Which of these 11 crystals of space group Cmcm reaches a shear modulus of 58 GPa, to within 4 GPa? Candidates were calculated one by one, PBEsol in VASP 6.6.1. The volume per atom of each candidate is known from earlier calculations:

| candidate | volume per atom (Å³) |
|---|---|
| ZrSi2 | 16.333 |
| MgMoO4 | 13.082 |
| SrPd | 26.231 |
| K2NiAs2 | 25.741 |
| YSi | 21.062 |
| TlCl | 29.032 |
| YGe | 22.003 |
| ScCN2F | 10.349 |
| Si3Sn | 23.255 |
| TiSi2 | 13.914 |
| HfSi2 | 15.893 |

For crystals of space group Cmcm, previous results show a trend: larger volume per atom, mostly lower shear modulus. The choice of candidates follows it.

The calculated shear modulus of Si3Sn, the first candidate, is 47 GPa. The result is too low. YSi, whose volume per atom is 21.062 Å³ and so smaller, gives 68 GPa. Fitting a line through the last two results gives a volume per atom of roughly 22.106 Å³. Of the remaining crystals, YGe comes closest with 22.003 Å³, and gives 59 GPa. This crystal meets the target within the tolerance. Total: three runs.